Finding the biaxial strain in the (0001) plane that gives WTeO6 (R-3) a chosen band gap

We want to find the biaxial strain in the (0001) plane at which WTeO6 (R-3) has a band gap of 1.57 eV, give or take 0.01 eV. To find it, we run PBE calculations in VASP. The available settings are limited to 0, +1, +2 and +3 %.

Our first try is at +3 %, which gives 1.41 eV.

The first run already used a setting at one end of the range, and its result came out too low. That leaves only the settings on one side, so the next run uses +2 %, which gives 1.49 eV.

A linear estimate from the last two runs points to about +1.0 %. The nearest setting we can use is +1 %, and it gives 1.57 eV.

This lies within the tolerance around the target of 1.57 eV, and the search stops after three runs.